### Adjusting the biaxial strain in the (10-10) plane to obtain a chosen maximum zone-centre phonon frequency without LO shift for ScAl2InN4 (P3m1)

This study searches for the biaxial strain in the (10-10) plane that brings the maximum zone-centre phonon frequency without LO shift of ScAl2InN4 (P3m1) to 769 cm⁻¹, to within 1 cm⁻¹, using PBEsol calculations in the unnamed plane-wave code. Runs can be performed at -3, -2, -1 and 0 %, and at no settings in between.

Starting from 0 %, the first result is 752 cm⁻¹.
The opening run sat at one end of the available settings, and the value it produced was too low. The remaining candidates all lie on one side, so -1 % comes next. Its result is 761 cm⁻¹.
According to a straight line through the previous two runs, the target lies at about -1.9 %. At -2 %, the setting closest to this, the calculation gives 769 cm⁻¹.
This meets the target of 769 cm⁻¹ within the tolerance, so the search stops after three runs.